Here we search 12 crystals that contain selenium for a minimum direct gap of 4.585 eV, to within 0.200 eV. Each candidate is calculated in turn with TASK, using GPAW. Before these calculations, the crystal structures were relaxed with PBEsol.

The mean atomic mass of each candidate is already known and is listed below.

```
candidate             mean atomic mass (u)
Ge4Te2SeS (Pm)                        82.1
ZnSe (zinc blende)                    72.2
BeSe (zinc blende)                    44.0
ZrSe2 (P4_2/nmc)                      83.1
Zn2Cd2TeSe3 (P3m1)                    90.0
Hg2SeS (P3m1)                        128.1
Zn2TeSe (P3m1)                        84.3
InAgSe2 (I-42d)                       95.2
Na2Se (antifluorite)                  41.7
VCu3Se4 (P-43m)                       69.7
BeSe (rock salt)                      44.0
Pb3Se2S (P-3m1)                      135.3
```

Earlier results for crystals that contain selenium show that those with a higher mean atomic mass mostly have a smaller minimum direct gap, which helps guide the choice.

For the first candidate, Ge4Te2SeS, the calculated minimum direct gap is 0.474 eV.

The result is below the target. Moving to a lower mean atomic mass, we try Na2Se (41.7 u), which gives 4.609 eV.

With 4.609 eV, the crystal Na2Se meets the target. That took two runs in total.